## Dependence of the volume per atom of MnB (Cmcm) on biaxial strain in the (010) plane

The biaxial strain in the (010) plane at which MnB (Cmcm) has a volume per atom of 8.467 Å³ (tolerance 0.020 Å³) is determined from a series of PET-OMat-S calculations with UPET 0.3.1. Calculations are available only at -1.6, -0.8, 0, +0.8 and +1.6 %.

Starting at 0 %, the value obtained is 8.320 Å³.

It is known that stretching a crystal usually gives it more volume. As the value so far is too low, the search continued with +0.8 %. The result was 8.419 Å³.

Since the change was in the right sense but too small, +1.6 % is tried next, giving 8.523 Å³.

No setting meets the tolerance. The neighbouring settings +0.8 % and +1.6 % bracket the target 8.467 Å³, but neither result is close enough. The closest is +0.8 %, with 8.419 Å³. Linear interpolation between the two results reaches the target at about +1.17 %.

All runs described above are listed below in the order in which they were carried out.

```json
[
  {"strain (%)": 0, "volume per atom (Å³)": 8.320},
  {"strain (%)": 0.8, "volume per atom (Å³)": 8.419},
  {"strain (%)": 1.6, "volume per atom (Å³)": 8.523}
]
```